**Films with (11-20) faces that contain ruthenium: locating a target surface energy**

Calculations with MACE-MPA-0 in MACE, done one candidate at a time, are used to find which of 12 films with (11-20) faces that contain ruthenium has a surface energy of 2.309 J/m² within 0.070 J/m². Known values of the mean nearest-neighbour distance from earlier calculations are collected for all candidates here.

\begin{tabular}{lrrr}
\hline
candidate & crystal structure & film & mean nearest-neighbour distance (Å) \\
\hline
NiRuSi4(11-20) & R-3m & 3.9 Å & 2.3401 \\
BaRu2O6(11-20) & P-31m & 7.9 Å & 1.9576 \\
NiRu(11-20) & R-3m & 7.9 Å & 2.5181 \\
TaRu(11-20) & R-3m & 4.4 Å & 2.6343 \\
Al4CuRu(11-20) & R-3m & 4.1 Å & 2.4808 \\
NiRu2(11-20) & P-3m1 & 6.6 Å & 2.5189 \\
CoNiRu(11-20) & P3m1 & 5.2 Å & 2.4189 \\
IrRu(11-20) & WC type & 5.5 Å & 2.6099 \\
RuBiO3(11-20) & R3c & 5.8 Å & 2.0220 \\
PdRuSi4(11-20) & R-3m & 8.1 Å & 2.4406 \\
ZrRuN2(11-20) & R-3m & 6.6 Å & 2.0655 \\
RhRu(11-20) & R-3m & 4.0 Å & 2.5752 \\
\hline
\end{tabular}

The choice is guided by earlier results for films with (11-20) faces that contain ruthenium: those with a larger mean nearest-neighbour distance mostly have a higher surface energy.

1. The first candidate is Al4CuRu(11-20), with a surface energy of 1.159 J/m².
2. With the result too low, TaRu(11-20) is chosen for its larger mean nearest-neighbour distance of 2.6343 Å. It returns 2.265 J/m².

Here the crystal that was looked for is found, and no further candidates are needed.